Finding the thickness of a film with (001) faces that gives W2MoSi6 (Immm) a set density of states near the Fermi level

The task was to find the thickness of a film with (001) faces that brought the density of states near the Fermi level of W2MoSi6 (Immm) to 0.9 states/eV per atom, within 0.1 states/eV per atom. Calculations were done with r2SCAN in VASP. Before these calculations, the crystal structures were relaxed with PBE. The available runs covered 4.8, 9.7, 14.5 and 19.4 Å and no other settings.

A first run at 19.4 Å gave 0.3 states/eV per atom. With the first run at one end of the range and its value too low, the remaining settings all lay on one side. We ran 9.7 Å next and obtained 0.5 states/eV per atom. Moving further in the same direction, we ran at 4.8 Å and obtained 0.9 states/eV per atom. It was within the tolerance, so the search stopped there.